Locating a target mean nearest-neighbour distance among crystals that contain titanium

One candidate at a time, the mean nearest-neighbour distance of 10 crystals that contain titanium is calculated with revPBE in SIESTA until one lies within 0.02 Å of 2.08 Å. Each candidate's mean atomic mass, known beforehand, appears in the table below.

```
candidate   structure  mean atomic mass (u)
SrCaTi2O6        Amm2                 31.94
TiW              Cmmm                115.85
Ti2W2Si3Ge       Pmm2                 77.54
TiSi3O8           R3m                 21.68
TiZn2Ni2Au       P4mm                 82.16
SrTi2PbO6        Amm2                 48.65
Sc2TiAgN4       P-6m2                 37.71
ZrTi2Pb3O9       Cmmm                 63.50
ZrTiSi4          Amm2                 41.91
TiTaC2         P4/mmm                 63.21
```

Among crystals that contain titanium, a higher mean atomic mass has mostly gone with a larger mean nearest-neighbour distance in earlier results. The choice of candidates follows this trend.

1. A first calculation, for TiZn2Ni2Au, yields a mean nearest-neighbour distance of 2.59 Å.
2. Since the result is above the target, the next candidate has a lower mean atomic mass. The choice is ZrTiSi4 (41.91 u), which gives 2.56 Å.
3. The value lies above the target, so the search turns to a lower mean atomic mass and takes TiSi3O8, at 21.68 u. This gives 1.65 Å.
4. A straight line through the last two results puts the target at a mean atomic mass of about 31.24 u. Of those left, SrCaTi2O6 comes nearest (31.94 u), and it gives 2.04 Å.
5. Drawing a straight line through the two latest results gives a mean atomic mass of about 32.99 u. Among the remaining crystals, Sc2TiAgN4 (37.71 u) is nearest, with a result of 2.08 Å.

The target of 2.08 Å is met by Sc2TiAgN4, at 2.08 Å, after five runs.